At which biaxial strain in the (001) plane does the mean nearest-neighbour distance of CuO (P4_2/mmc) come to 1.9374 Å, within 0.0008 Å? This is determined here by calculations with CHGNet 0.3.0, carried out in the chgnet package. Only the settings -4.5, -3, -1.5 and 0 % were available for the runs.

We start at 0 %, where the calculation yields 1.9531 Å. At this point the result is too high. It is known that stretching a crystal usually moves its atoms apart. This points the search toward −3 %, where the value is 1.9430 Å. A straight line through the last two runs reaches the target at about −4.7 %. The nearest available setting is −4.5 %, which gives 1.9372 Å. That value is close enough to the target of 1.9374 Å, and no further runs are needed.